Here's a search through 9 crystals of three elements for an elastic constant C44 of 26.12 GPa (tolerance 2.00 GPa). Each elastic constant C44 is a SevenNet-l3i5 calculation in SevenNet, done one candidate at a time.

For each candidate, the mean nearest-neighbour distance is already available from earlier calculations:

| candidate | mean nearest-neighbour distance (Å) |
|---|---|
| CdPb2Te3 (P-3m1) | 3.180 |
| CrW3O12 (P4/mmm) | 1.909 |
| Ti3SiC4 (P-43m) | 1.976 |
| MnSnO3 (R32) | 2.107 |
| BaAl4Si3 (P4/mmm) | 2.683 |
| Ti6BiSb (P-6m2) | 2.881 |
| YInP2 (P4/mmm) | 2.797 |
| CoNi2W (F-43m) | 2.501 |
| CdBiO3 (R3) | 2.216 |

Among crystals of three elements, the earlier data show mean nearest-neighbour distance and elastic constant C44 mostly moving in opposite directions: a larger mean nearest-neighbour distance usually means a lower elastic constant C44. The choice of candidates follows that.

1. First up: CdPb2Te3, with an elastic constant C44 of 17.41 GPa.
2. Too low means going to a smaller mean nearest-neighbour distance. For Ti6BiSb (mean nearest-neighbour distance 2.881 Å) the result is 5.92 GPa.
3. Ti6BiSb went in the opposite direction to what the mean nearest-neighbour distance suggested, so the mean nearest-neighbour distance is only a rough guide. Since the result is below the target, I picked a crystal with a smaller mean nearest-neighbour distance, BaAl4Si3 with 2.683 Å, and got 9.39 GPa.
4. That's too low, so next is a crystal with a smaller mean nearest-neighbour distance: CdBiO3, at 2.216 Å. It gives 25.89 GPa.

This one meets the target of 26.12 GPa, so the search ends here after four runs.